Search over pressure for Cu2HgSiS4 (I-42m). Target volume per atom: 17.362 Å³ within 0.070 Å³. Each run is a PBEsol calculation in VASP. The available settings are 0, 2, 4, 6 and 8 GPa. No others can be run.

Run 1, at 2 GPa: 18.399 Å³.

The result is too high. From physics, pressure lowers the volume per atom. That points to 6 GPa as the next setting. 6 GPa gives 17.700 Å³.

The last two points on a straight line give about 7.9 GPa for the target. The run goes to 8 GPa, the nearest option, and gives 17.399 Å³.

This is within the tolerance. The search ends here.